At what thickness of a film with (100) faces is the ionisation energy of Al2PN (P-4m2) equal to 4.914 eV, within 0.010 eV? r2SCAN calculations in GPAW give the answer. Calculations can be done at 5.3, 8.9, 12.4 and 16 Å and at no other setting.

A run at 16 Å yields 5.003 eV. Starting at the extreme setting left a value that is too high. Every remaining setting lies on one side. The next run uses 12.4 Å and gives 4.990 eV. The last step went the right way but not far enough. At 8.9 Å, further on, the result is 4.913 eV. That result is close enough to 4.914 eV. The search stops after three runs.

The runs, in the order in which they were carried out, are as follows.

| thickness (Å) | ionisation energy (eV) |
|---|---|
| 16 | 5.003 |
| 12.4 | 4.990 |
| 8.9 | 4.913 |